We screen 10 crystals of space group R-3m for an elastic constant C11 of 125.9 GPa, with a tolerance of 10.0 GPa. Each calculation uses PET-OMat-S in UPET and treats a single candidate.

The table gives the volume per atom of the candidates, taken from earlier calculations.

<table>
<tr><th>candidate</th><th>volume per atom (Å³)</th></tr>
<tr><td>CoRu3Si8</td><td>14.650</td></tr>
<tr><td>Co3PtSnS2</td><td>15.034</td></tr>
<tr><td>TiNb3Al4Ru8</td><td>14.692</td></tr>
<tr><td>PbSnS2</td><td>26.002</td></tr>
<tr><td>VCr4N5</td><td>8.785</td></tr>
<tr><td>CaMnI2F2</td><td>34.471</td></tr>
<tr><td>CoNi2Ru</td><td>11.767</td></tr>
<tr><td>MnCo3</td><td>11.427</td></tr>
<tr><td>SiGe4</td><td>23.093</td></tr>
<tr><td>Li2GaNi3</td><td>13.091</td></tr>
</table>

Earlier results for crystals of space group R-3m show that a larger volume per atom mostly goes with a lower elastic constant C11. This trend guides the choice of candidates.

The search begins with Co3PtSnS2. Its elastic constant C11 is 150.7 GPa.

The result is too high. We therefore pick a crystal with a larger volume per atom: PbSnS2, at 26.002 Å³. It gives 87.8 GPa.

The result is too low. We therefore pick a crystal with a smaller volume per atom: SiGe4, at 23.093 Å³. It gives 130.4 GPa.

This lies within the tolerance, so this crystal is the one looked for.